### Crystals that contain tantalum: search by Debye temperature

Among 11 crystals that contain tantalum, we look for a Debye temperature of 261 K, within 10 K. One candidate at a time, PET-MAD-S 1.6 calculations in UPET 0.3.1 give the Debye temperature. The table below lists the volume per atom of each candidate from earlier calculations.

```
candidate           volume per atom (Å³)
TaNbRuC (P-6m2)                    13.83
HfTaAl4 (F-43m)                    16.15
Ta2Cl (C2/m)                       17.21
Ti3TaC4 (Pm-3m)                    10.47
Ta2AsP (P-6m2)                     16.52
TaRu3 (Cu3Au type)                 14.57
TaNbVC3 (P-3m1)                    10.47
Zr2Ta4WC7 (Cm)                     11.49
TaNb3N5 (Cm)                       11.23
Hf2TaSi3C6 (P3m1)                  12.79
Ta3NbN5 (Cm)                       11.24
```

Earlier results for crystals that contain tantalum show that those with a larger volume per atom mostly have a lower Debye temperature. We use this to guide the choice. We start with HfTaAl4, which gives 476 K. We need a lower result, so we take Ta2Cl, with a larger volume per atom of 17.21 Å³. The calculation gives 259 K. This crystal meets the target of 261 K, so the search ends after two runs.